On the biaxial strain in the (0001) plane required for a given band gap in ScGe2SbTe5 (P3m1)

At which biaxial strain in the (0001) plane does the band gap of ScGe2SbTe5 (P3m1) reach 0.30 eV, within 0.01 eV? This was determined by rev-vdW-DF2 calculations in Quantum ESPRESSO. The setting may take the values 0, +1, +2 and +3 % and no others.

Starting at 0 %, the calculation returns 0.39 eV. With the first run at the outermost setting and its value too high, only settings on the opposite side are left to consider. The next run, at +2 %, gives 0.34 eV.

A straight line through the last two runs reaches the target at about +3.6 %. The nearest available setting, +3 %, gives 0.30 eV. This result is close enough to the target, within the stated tolerance, and the search ends at this point.